**The strain along [010] under uniaxial stress at which Sc6AlInN8 (P2/m) reaches a given volume per atom**

To find the strain along [010] under uniaxial stress at which Sc6AlInN8 (P2/m) has a volume per atom of 11.43 Å³ (within 0.01 Å³), calculations were run with PBE using VASP. Within this data set, results can only be looked up at -1, -0.5, 0, +0.5 and +1 %.

Starting at −1 %, the calculation gives 11.29 Å³. So far the value is too low. It is known that stretching a crystal usually gives it more volume. This points to 0 % as the next setting, and the run there gives 11.36 Å³. The last two runs define a straight line that meets the target at about +1.00 %. The nearest setting available is +1 %, where the calculation gives 11.43 Å³. This is within the tolerance, and the search ends after three runs.